Here we search for the biaxial strain in the (001) plane at which the volume per atom of CrMoSi2 (P2_1) equals 12.91 Å³ to within 0.02 Å³, using PBEsol in VASP. Calculations are only available at the following settings: -2.4, -1.6, -0.8 and 0 %.

We start at 0 %, which gives 13.06 Å³.

The value so far is too high. Since stretching a crystal usually gives it more volume, the next setting to try is −1.6 %, which gave 12.80 Å³.

From a straight line through the two latest points, the target should lie near −0.92 %. At −0.8 %, the nearest available setting, we get 12.92 Å³.

That is within the tolerance, so the search stops here.